At what pressure does the volume per atom of BaCaHf2O6 (P4/mmm) reach 14.15 Å³, within 0.04 Å³? We answer this with PBE calculations in the unnamed plane-wave code. We can carry out calculations at 0, 3, 6 and 9 GPa, and at no other settings.

The run at 0 GPa comes out at 14.40 Å³.
The current value is too high. As pressure lowers the volume per atom, 6 GPa is the sensible next step, and it gives 13.90 Å³.
The last two points, joined by a straight line, meet the target at about 3.0 GPa. We used 3 GPa, the nearest setting, which gives 14.14 Å³.
That is within the tolerance of the target, so the search stops here.